### Which of the crystals that contain phosphorus has the desired density of states near the Fermi level?

The aim was to find, among 8 crystals that contain phosphorus, a crystal whose density of states near the Fermi level is 0.34 states/eV per atom to within 0.01 states/eV per atom. Each candidate was calculated separately using r2SCAN in the unnamed code. Before these calculations, the structures were relaxed with a different method, r2SCAN+rVV10. For guidance, the table gives the known mean atomic mass of every candidate.

| candidate | mean atomic mass (u) |
|---|---|
| In2PN | 69 |
| Ga2PN | 46 |
| B2PN | 17 |
| ScBP2 | 29 |
| AlBP2 | 25 |
| InBP2 | 47 |
| Al2PN | 25 |
| GaBP2 | 36 |

For crystals that contain phosphorus, previous results indicate that the mean atomic mass and the density of states near the Fermi level tend to rise together: where the mean atomic mass is higher, the density of states near the Fermi level is mostly higher as well. This informs the order of candidates. The calculation for GaBP2, the first candidate, gives 0.28 states/eV per atom. That is too low, so the next candidate should have a higher mean atomic mass: In2PN, at 69 u. It gave 0.34 states/eV per atom. This crystal is therefore the one that was sought.